We look for the share of Hf replaced by Zr that brings the lattice parameter a of HfS2 (R-3m) to 3.6639 Å, with a tolerance of 0.0020 Å, using HSE06+D3 calculations in VASP 6.6.1. Calculations can only be run at the following settings: 0, 25, 50, 75 and 100 %.

Starting at 0 %, we obtain 3.6180 Å. At the extreme setting the value is too low. With no setting further out to try, the search has to continue on the opposite side, and 25 % is the next candidate. Its result is 3.6293 Å. The direction was right but the step too short, so we continue to 50 %, which gives 3.6408 Å. That moved the value the right way, though not far enough. Going further, to 100 %, gives 3.6635 Å. This result is close enough to the target, so no further runs are needed.